The aim is to find the pressure at which BaMgSe2 (R-3m) has a lattice parameter a of 4.20 Å to within 0.01 Å. Each run is a PBEsol calculation in GPAW. Calculations are available only at 0, 2, 4 and 6 GPa.

Starting from 0 GPa gives 4.25 Å. The current value is too high. It is known that pressure usually shortens the lattice parameters. Accordingly, 2 GPa comes next and yields 4.20 Å. That matches the target of 4.20 Å within the tolerance, and the search stops here.